We want the Fermi velocity of NbS (NiAs type) to come to 5.396 ×10⁵ m/s, give or take 0.006 ×10⁵ m/s, and we look for the pressure that does this. Each run is an MVS calculation in VASP 6.6.1. Keep in mind that the structures were not relaxed with the same method: the relaxation was done with r2SCAN. The available settings are 0, 2.5, 5 and 7.5 GPa, and no others can be used for a run.

We begin with 0 GPa, which gives 5.305 ×10⁵ m/s. With the first run at one end of the range giving too low a value, the search can only continue toward the other end. The next step is 5 GPa, which yields 5.393 ×10⁵ m/s. Since this lies within the tolerance, we stop here.